**Screening crystals of space group P3m1 that contain silver for a target phonon-limited resistivity at 300 K**

This section describes a search among 10 crystals of space group P3m1 that contain silver for one whose phonon-limited resistivity at 300 K equals 9.15 μΩ cm, within 0.30 μΩ cm. Each candidate is calculated individually with PBEsol in the unnamed plane-wave code. The table below lists the previously calculated Fermi velocity for each of the candidates.

| candidate | mean Fermi velocity (×10⁵ m/s) |
|---|---|
| AlCuAg2 | 8.6 |
| InAgAuSn | 10.6 |
| Cu2AgIr | 4.9 |
| InAgAu2 | 10.3 |
| GaCuAg | 9.8 |
| Al2CuAg | 8.6 |
| AgIrRuMo | 4.8 |
| AgRh2Ru | 3.0 |
| AgPdSnSb | 8.5 |
| CuAgIrRu | 4.7 |

In earlier results for crystals of space group P3m1 that contain silver, those with a higher Fermi velocity have mostly shown a lower phonon-limited resistivity at 300 K. The search makes use of this relation when selecting candidates.

The first calculation is carried out for AgRh2Ru and yields a phonon-limited resistivity at 300 K of 19.35 μΩ cm. Since the result exceeds the target, the next candidate should have a higher Fermi velocity. InAgAu2, at 10.3 ×10⁵ m/s, is selected and yields 9.22 μΩ cm. This crystal is therefore the one sought, and the search ends after two runs.